Our aim was to find a candidate among 10 crystals that contain indium with a longitudinal speed of sound within 0.100 km/s of 2.871 km/s. The calculations were done one crystal at a time in CP2K 2026.2 with PBE+D3(BJ). The table below lists the mean nearest-neighbour distance of each candidate, taken from earlier calculations.

\begin{tabular}{lr}
\hline
candidate & mean nearest-neighbour distance (Å) \\
\hline
Ga2In2Bi3As (R3m) & 2.7287 \\
AlInB2Sb4 (P-4m2) & 2.4515 \\
AlInSe3 (P6\_3/mmc) & 2.5602 \\
AlInAsP (Pmm2) & 2.4526 \\
In2Te5 (I4/m) & 2.8756 \\
InN (zinc blende) & 2.1811 \\
AlGaIn2Sb4 (I-4) & 2.7118 \\
InSn (NiAs type) & 3.0878 \\
Ca2LiIn (Heusler) & 3.2972 \\
K2AlInTe4 (I-42m) & 2.9120 \\
\hline
\end{tabular}

Our choice was guided by earlier results for crystals that contain indium, where those with a larger mean nearest-neighbour distance mostly have a lower longitudinal speed of sound.

1. First we calculated AlGaIn2Sb4: 3.915 km/s.
2. The value is above the target, so we picked InSn, which has a larger mean nearest-neighbour distance (3.0878 Å). Its result is 2.847 km/s.

That is close enough, so this is the one.